For AlGa3Sb3As (Amm2), the biaxial strain in the (001) plane giving a mean nearest-neighbour distance of 2.585 Å, within 0.001 Å, was sought. The runs used CHGNet 0.3.0 in the chgnet package. Runs were available for -1.2, 0, +1.2 and +2.4 %, and only for these.

At +2.4 %, the starting point, the result was 2.604 Å. The value so far was too high. Because stretching a crystal usually moves its atoms apart, the next run used +1.2 %, which gave 2.598 Å. A straight line through the last two runs reached the target at about −1.4 %. The nearest available setting was −1.2 %, which gave 2.585 Å. The search ended here, since the result was within the tolerance.